**A survey of crystals that contain indium in search of a wanted formation energy**

The question here is which of 17 crystals that contain indium has a formation energy of -0.40 eV/atom, within 0.05 eV/atom. The formation energy is calculated with SevenNet-0 in SevenNet 0.13.0, one candidate at a time. The candidates and their known mean atomic mass are these:

| candidate | mean atomic mass (u) |
|---|---|
| In2Cd3Ag3 (Fmmm) | 111.3 |
| Al2In4Sb5N (P3m1) | 94.7 |
| In4BP5 (Cm) | 62.5 |
| In8Cu2AgAu (P422) | 112.5 |
| AlGaInP3 (Cm) | 50.7 |
| GaInN2 (Pmc2_1) | 53.1 |
| In6As5P (Cm) | 91.2 |
| Sc3In2N5 (I4/mmm) | 43.5 |
| GaIn3As4 (P-43m) | 89.2 |
| In4SbP3 (Amm2) | 84.2 |
| Y3Al3In2N8 (Cm) | 43.1 |
| AlGaIn6N8 (Cm) | 56.1 |
| AlIn5P6 (Cm) | 65.6 |
| AlGaIn2Sb4 (Cm) | 101.7 |
| CaInAsO (P6_3mc) | 61.5 |
| InCuO (Pma2) | 64.8 |
| In2TeN (R-3m) | 92.8 |

In earlier results for crystals that contain indium, the mean atomic mass and the formation energy mostly rise together, those with a higher mean atomic mass having a higher formation energy. We follow this trend in choosing. For Sc3In2N5, the first candidate, the result is -1.07 eV/atom. This is too low, so we turn to a crystal with a higher mean atomic mass: GaIn3As4, with 89.2 u. It gives -0.25 eV/atom. From a linear estimate based on the last two candidates, a mean atomic mass of about 80.8 u should meet the target. The nearest remaining crystal is In4SbP3, with 84.2 u, and its result is -0.15 eV/atom. With In4SbP3 the result moved away from the target, so the mean atomic mass does not account for everything. Being above the target, this points to a lower mean atomic mass, so we try AlIn5P6 at 65.6 u. It yields -0.28 eV/atom. A straight line through the last two results puts the target at a mean atomic mass of about 48.4 u. Of the remaining candidates, AlGaInP3 comes nearest with 50.7 u, and it gives -0.43 eV/atom. This is the crystal we wanted, and the search ended after five runs.